**Finding the pressure that gives SnO2 (rutile) the lattice parameter c I want**

To find the pressure at which SnO2 (rutile) has a lattice parameter c of 3.2297 Å (within 0.0020 Å), I ran a series of PBEsol calculations with SIESTA. The calculations can only be done at 0, 5, 10 and 15 GPa, not at values in between.

The first run, at 0 GPa, gives 3.2666 Å. The value so far is too high, and since pressure usually shortens the lattice parameters, the next setting to try is 5 GPa, which gives 3.2529 Å. Following a linear estimate based on the last two runs, the target lies near 13.5 GPa. The nearest available choice, 15 GPa, gives 3.2286 Å. That is within the tolerance of the target, so the search stops here.